## Finding a target ionisation energy among films that contain tellurium

Among 8 films that contain tellurium, which one has an ionisation energy of 4.93 eV, within 0.04 eV? I find out with LDA calculations in CP2K, one crystal at a time. All calculations start from structures relaxed with another method, PBEsol.

Earlier calculations give the band gap for each candidate, as listed here.

| candidate | crystal structure | film | band gap (eV) |
|---|---|---|---|
| Pb5TeSe4(11-20) | R-3m | 4.4 Å | 1.35 |
| Ge4SnTe3Se2(010) | Cm | 8.2 Å | 0.60 |
| Cd5TeS4(11-20) | R3m | 8.4 Å | 1.36 |
| Ge3SnTe2Se2(010) | Cm | 4.1 Å | 0.79 |
| Pb5Te2Se3(100) | C2/m | 12.7 Å | 0.85 |
| MgTe(11-20) | wurtzite | 6.8 Å | 2.57 |
| Sn2TeSe(11-20) | R-3m | 8.7 Å | 0.53 |
| NaBiTe2(11-20) | R3m | 7.9 Å | 0.84 |

To pick candidates, I rely on what earlier results show for films that contain tellurium: those with a larger band gap mostly have a higher ionisation energy. I start with Sn2TeSe(11-20). The calculation gives 4.79 eV. I need a higher value, so I go to a crystal with a larger band gap. For Ge3SnTe2Se2(010), with 0.79 eV, I get 4.91 eV. This is the crystal I was after, which ends the search.